The search looks for the share of Te replaced by Se that brings the volume per atom of Mg5HgTe5S (Cm) to 31.513 Å³ within 0.300 Å³, using PBEsol calculations in VASP. The available settings are 0, 40, 60, 80 and 100 %. Runs at other settings are not possible.

A first run at 60 % yields 28.085 Å³. The result lies below the target, and a single run gives no direction. The run at 100 % gives 25.953 Å³. The direction was wrong. A run at 40 %, on the other side, gives 29.150 Å³. The last step moved toward the target without reaching it. At 0 %, further on, the result is 31.483 Å³. The result lies within the tolerance of the target, and the search stops after four runs.